The aim was to find, among 16 crystals of space group R3m, one whose effective electron mass is 0.41 mₑ to within 0.02 mₑ. I used r2SCAN in the unnamed plane-wave code and calculated one candidate at a time. For each candidate, the minimum direct gap is already known from earlier calculations. I collect these values in the following table.

| candidate | minimum direct gap (eV) |
|---|---|
| Al4P3N | 0.872 |
| Zn2Cd3Se2S3 | 1.214 |
| SnC | 1.040 |
| Zn3CdO4 | 0.535 |
| ZnBe3Te2S2 | 2.137 |
| Al3GaInSb5 | 0.472 |
| BaSrZr2O6 | 3.833 |
| Si7SnC8 | 2.448 |
| HgPbTe2 | 0.729 |
| MgGeN2 | 0.650 |
| ZnAl3GaCdO8 | 3.542 |
| Zn2Cd2SeS3 | 1.624 |
| Mg2Cd2HgTe5 | 0.910 |
| Al5Sb3P2 | 0.770 |
| NbCu3Se3S | 2.027 |
| YSc3GaN5 | 1.613 |

For crystals of space group R3m, earlier results indicate that a larger minimum direct gap mostly goes with a larger effective electron mass, and I chose the candidates with this in mind.

1. For the first candidate, YSc3GaN5, the effective electron mass is 0.33 mₑ.
2. Too low, so I looked for a larger minimum direct gap and took ZnBe3Te2S2 (2.137 eV). The result is 0.40 mₑ.

I therefore take this crystal as the answer to the search, after two runs in total.